Calculations with PET-OMAD-S in UPET are used to find the biaxial strain in the (110) plane at which TaAl3 (I4/mmm) has a minimum optical phonon frequency of 180.29 cm⁻¹, to within 1.00 cm⁻¹. At settings other than -3.6, -2.4, -1.2 and 0 %, no runs could be done.

At 0 %, the first calculation gives 169.29 cm⁻¹.
With the first run at the limit of the range and its value too low, only the settings on the far side were left to try. −1.2 % came next and gave 173.61 cm⁻¹.
A linear estimate from the last two runs puts the target at about −3.1 %, so the next run is at −3.6 %, the nearest setting available. It gives 183.89 cm⁻¹.
From a straight line through the last two runs, the target should be reached near −2.8 %. The run at −2.4 %, the nearest available setting, gives 178.24 cm⁻¹.
No available setting meets the target. The results for −3.6 % and −2.4 % enclose 180.29 cm⁻¹, yet both lie outside the tolerance. Of these, −2.4 % comes closest with 178.24 cm⁻¹. Interpolating in a straight line gives about −2.8 % for the setting that would match.